## Selecting one of the crystals of space group Cm that contain selenium by its mean nearest-neighbour distance

Which of 13 crystals of space group Cm that contain selenium has a mean nearest-neighbour distance of 2.661 Å, within 0.020 Å? The mean nearest-neighbour distance is calculated for one candidate at a time with r2SCAN in VASP 6.6.1.

The candidates and their known mean atomic mass are as follows:

```
candidate       mean atomic mass (u)
BeCd5SeS5                         68
Ge4Sn3Te6Se                      107
Mg5TeSeS3                         42
Zn5Te4Se                          92
Mg2Ge2Te3Se2S                     77
Ge4SnTe4Se                       100
Ge3Sb2Te3SeS2                     90
K2Na2H4Se3S                       33
Ag2HgSiTe2SeO                     99
Zn3Cd5Te2Se2S4                    81
Hf2Ti2SeS7                        63
Cd2SeS                            84
HgCdSe2                          118
```

Earlier results for crystals of space group Cm that contain selenium show that those with a higher mean atomic mass mostly have a larger mean nearest-neighbour distance. This guides the choice of the next candidate.

1. For the first candidate, Mg5TeSeS3, the result is 2.570 Å.
2. Since the value is too low, the search turns to a higher mean atomic mass, choosing Hf2Ti2SeS7 (63 u). It gives 2.434 Å.
3. Contrary to the rule of thumb, Hf2Ti2SeS7 took the value further from the target. The mean atomic mass is evidently not the only factor, and the search goes on. To bring the value up, a crystal with a higher mean atomic mass is chosen: Cd2SeS, at 84 u. It gives 2.579 Å.
4. A linear estimate places the target at a mean atomic mass of about 96 u. The nearest candidate still available is Ag2HgSiTe2SeO, with 99 u, and its result is 2.240 Å.
5. The result for Ag2HgSiTe2SeO moved away from the target, against the rule of thumb, so the mean atomic mass is not all that counts. The search continues. Since the value is too low, the search turns to a higher mean atomic mass, choosing HgCdSe2 (118 u). It gives 2.664 Å.

This is the crystal the search was looking for, found after five runs.